For CaF2 (fluorite), we seek the pressure at which the volume per atom equals 9.17 Å³ within 0.20 Å³, using PBEsol calculations in the unnamed plane-wave code. For reference, the available settings are -2, -1, 0, 3, 7, 10, 15, 30, 50, 75 and 100 GPa, and no others.

A first run is made at 0 GPa. The result is 13.27 Å³. A value that is too high calls for a change of setting, and pressure lowers the volume per atom. The next choice is 7 GPa, with a result of 12.39 Å³. The last two points define a straight line that meets the target at about 32.6 GPa. At 30 GPa, the closest available setting, the value is 10.72 Å³.

A straight line through the last two runs reaches the target at about 51.3 GPa. The nearest available setting is 50 GPa, which gives 9.88 Å³. From the last two runs, a linear estimate gives roughly 66.9 GPa. The next run is at 75 GPa, the nearest available setting, with a result of 9.14 Å³. With this, the target of 9.17 Å³ is reached within the tolerance, and no further runs are needed.